**Target electron affinity across films that contain aluminium**

Target: an electron affinity of 4.11 eV, within 0.05 eV. Candidates: 12 films that contain aluminium. Method: LDA in GPAW 26.7.0, one candidate per run. The geometries used here were relaxed with PBE in an earlier step.

From earlier calculations, the candidates have the following band gaps:

```
candidate         crystal structure    film  band gap (eV)
Al2SeS(100)                  Pmn2_1   3.7 Å          2.124
InAlSb2(11-20)                  R3m   9.1 Å          0.864
AlGaInAs3(11-20)               P3m1   4.2 Å          1.715
AlH3(010)                      Pnnm  11.1 Å          2.471
Al3Ga2As5(100)                 Imm2   6.1 Å          0.317
AlGa2As3(010)                  Imm2  12.2 Å          0.906
AlGaSbP(11-20)                  R3m   8.3 Å          0.938
AlGaSbAs(11-20)                P3m1   8.5 Å          1.048
AlGaO3(0001)                    R-3   8.9 Å          3.432
InAlN2(11-20)                   R3m  10.0 Å          0.796
AlN(110)                zinc blende   6.2 Å          2.462
Al2GaAs2P(100)                 Imm2   8.0 Å          1.202
```

In earlier results for films that contain aluminium, those with a larger band gap mostly have a smaller electron affinity. The choice of candidate follows this trend. The first candidate is AlGaSbP(11-20), with an electron affinity of 4.29 eV. The value exceeds the target, which points to a larger band gap. Al2GaAs2P(100), with 1.202 eV, gives 4.26 eV. By a linear estimate from the last two results, the target lies near a band gap of 2.522 eV. The closest candidate left is AlH3(010) (2.471 eV), which yields 3.69 eV. Linear estimate: a band gap of about 1.536 eV. Nearest remaining candidate: AlGaInAs3(11-20), at 1.715 eV, giving 3.71 eV. The search closes here. From the results and the rule used to pick candidates, the wanted band gap lies between 1.202 eV and 1.715 eV, and none of the untried crystals has a value in that range. Closest so far: Al2GaAs2P(100), with 4.26 eV.